Screening crystals of space group P4/mmm by formation energy

Which of 13 crystals of space group P4/mmm comes to a formation energy of −0.798 eV/atom, within 0.100 eV/atom, is found by calculating the candidates one after another with LDA in SIESTA.

The table below gives the mean nearest-neighbour distance for each candidate, taken from earlier calculations.

| candidate | mean nearest-neighbour distance (Å) |
|---|---|
| AgPb | 3.06 |
| InTlAs2 | 2.87 |
| InAgO | 2.27 |
| ZrNbC2 | 2.26 |
| WGeO4 | 2.08 |
| Nb3Al5 | 2.76 |
| TiMoSi4 | 2.60 |
| Al4Ni2CuAg | 2.51 |
| BaHfAl2O6 | 1.97 |
| Ba2NbFeO6 | 2.12 |
| Mg2SnPI3 | 2.90 |
| Ta3Al5 | 2.76 |
| RbNaPb2F6 | 2.46 |

Among crystals of space group P4/mmm, a larger mean nearest-neighbour distance has mostly gone together with a higher formation energy in earlier results, and the search makes use of this.

First in line is Al4Ni2CuAg, with a result of −0.398 eV/atom. This is too high, so the next candidate should have a smaller mean nearest-neighbour distance: InAgO, with 2.27 Å. It gives −0.389 eV/atom. The rule of thumb does not hold for InAgO, whose result moved away from the target. Other things besides the mean nearest-neighbour distance matter, so the search continues. To bring the value down toward the target, we take WGeO4, with a smaller mean nearest-neighbour distance of 2.08 Å. Its result is −1.906 eV/atom. A linear estimate from the two latest results suggests a mean nearest-neighbour distance of roughly 2.22 Å. Among those not yet tried, ZrNbC2 is nearest, with 2.26 Å. Its result is −0.810 eV/atom. This is close enough to the target of −0.798 eV/atom, so this crystal is the one the search was looking for, found after four runs.